# Determination of the pressure at which ZrO2 (P4_2/nmc) attains a prescribed lattice parameter a

Calculations with LDA, performed with SIESTA 5.4.2, are used to establish at which pressure the lattice parameter a of ZrO2 (P4_2/nmc) comes to 3.543 Å within 0.002 Å. The settings open to calculation are restricted to 0, 2.5, 5 and 7.5 GPa.

The search is begun at 0 GPa, where 3.566 Å is obtained. Because the current result is too high and pressure usually shortens the lattice parameters, the search proceeds to 2.5 GPa. The value found there is 3.554 Å.

A straight line through the last two runs reaches the target at about 4.8 GPa. The nearest available setting is 5 GPa, which gives 3.544 Å. With this result the target of 3.543 Å is reached within the tolerance, and the search is ended.

For reference, the runs are summarised below in the sequence in which they were made.

| pressure (GPa) | a (Å) |
|---|---|
| 0 | 3.566 |
| 2.5 | 3.554 |
| 5 | 3.544 |